At what thickness of a film with (11-20) faces is the mean nearest-neighbour distance of MoP (WC type) equal to 2.4001 Å, within 0.0009 Å? We answer with PET-OMAD-S runs in UPET. We may compute the crystal at 4.8, 6.4, 8 and 9.6 Å and at no other setting.

At 9.6 Å, the first run gives 2.4050 Å. Since the first run sat at the end of the range and came out too high, the search can move in one direction only. Step: 8 Å, giving 2.4005 Å. Close enough to 2.4001 Å, within the tolerance. Done.